# The density of VPbSO2 (P4/mmm) as a function of pressure: work so far

We want to find the pressure at which the density of VPbSO2 (P4/mmm) comes to 7.1 g/cm³, to within 0.1 g/cm³, using PBE calculations in VASP 6.6.1. Only the settings 0, 3, 6 and 9 GPa are available for runs.

A first run at 6 GPa yields 7.5 g/cm³. Our current value was too high. Physics helps here: pressure raises the density. That fixes the side of the next setting, 0 GPa, and the run there gave 7.1 g/cm³. This is within the tolerance. The search ends at 0 GPa, with 7.1 g/cm³, after two runs in total.